This page tracks a search: what thickness of a film with (101) faces brings the work function of W2B (I4/mcm) to 4.390 eV, to within 0.006 eV? The calculations use PBEsol in the unnamed plane-wave code. We pick the answer from 3.6, 5.4, 7.2 and 9 Å, because those are the only settings we can run.

Our first run uses 5.4 Å and returns 4.372 eV. Since the value is too low and one point gives no direction, we add a run at 9 Å, which yields 4.450 eV. The runs at 5.4 Å and 9 Å enclose the target, so we pick 7.2 Å between them and obtain 4.387 eV. The result falls within the tolerance, and we stop after three runs.